We vary the pressure for CeIr5 (P6/mmm). The goal is a volume per atom of 16.507 Å³, within 0.060 Å³. The calculations use r2SCAN in VASP 6.6.1. The calculations can be done only at 0, 5, 10, 15 and 20 GPa.

The first setting tried is 10 GPa. It yields 16.794 Å³. The result so far is too high. We know that pressure lowers the volume per atom. So the next run uses 20 GPa. It gives 16.288 Å³. The last two runs give a linear estimate of about 15.7 GPa. The nearest available setting is 15 GPa. There we get 16.530 Å³. The tolerance is met. The search took three runs in total.